Using PBE in the unnamed plane-wave code, I vary the pressure until the lattice parameter c of Al2GaBN4 (Pm) is 5.2495 Å to within 0.0040 Å. The settings open to me are 0, 3, 6 and 12 GPa, and nothing else.

Starting at 0 GPa, I get 5.2708 Å.

So far the result is too high. I know that pressure usually shortens the lattice parameters, so the next setting to try was 6 GPa. It gave 5.2302 Å.

Drawing a straight line through the last two points puts the target near 3.1 GPa. At 3 GPa, the nearest available, the result is 5.2499 Å.

Good enough: the result is within tolerance, and I made three runs in total.

Below is each run I described above, listed in the order of running.

```json
[
  {"pressure (GPa)": 0, "c (Å)": 5.2708},
  {"pressure (GPa)": 6, "c (Å)": 5.2302},
  {"pressure (GPa)": 3, "c (Å)": 5.2499}
]
```